We seek the pressure at which Si3P4 (P6_3/m) has a change in volume per atom of -1.3 %. A deviation of 0.1 % is accepted. The change in volume per atom is calculated with PBE, using GPAW 26.7.0. Only the settings 0.5, 1, 1.5 and 2 GPa can be computed. Values between them are not available.

The search starts at 0.5 GPa, which gives -0.7 %.

The value from the first run is too high. That run used the outermost setting, so nothing lies further in that direction. We therefore turn to 1 GPa, and obtain -1.3 %. That value falls within the tolerance, and the search stops here.